This section describes a search: at which biaxial strain in the (100) plane does the mean nearest-neighbour distance of PtIrSi2 (P2_1/m) come to 2.4020 Å, within 0.0010 Å? The calculations were done with PET-MAD-S 1.6, using UPET 0.3.1. For this question the available settings are -1.5, -0.75, 0, +0.75 and +1.5 %. Intermediate values cannot be run.

At 0 %, the first calculation gives 2.4089 Å. The result so far is too high, and stretching a crystal usually moves its atoms apart. On that basis the search continues with −1.5 %, which returns 2.3956 Å. A straight line through the last two runs reaches the target at about −0.78 %. The nearest available setting is −0.75 %, which gives 2.4018 Å. That is close enough to the target of 2.4020 Å, and the search stops after three runs.

For reference, every run is collected in the following table in the order it was carried out.

| strain (%) | mean nearest-neighbour distance (Å) |
|---|---|
| 0 | 2.4089 |
| −1.5 | 2.3956 |
| −0.75 | 2.4018 |